The aim here is to find the pressure that gives YAlInN3 (I4mm) a volume per atom of 11.438 Å³, within 0.030 Å³. I ran the calculations with PBEsol in VASP. Runs can be done at 0, 2.5, 5, 7.5 and 10 GPa and at no other setting.

The first run, at 0 GPa, gave 12.046 Å³.
At this point the result was too high. It is known that pressure lowers the volume per atom, and that told me which side to search on. The next setting was 5 GPa, with a result of 11.728 Å³.
Drawing a straight line through the last two results, I expected the target near 9.6 GPa. The closest setting I could use was 10 GPa, which gave 11.450 Å³.
Since this lies within the tolerance, no further runs were needed. The search took three runs in total.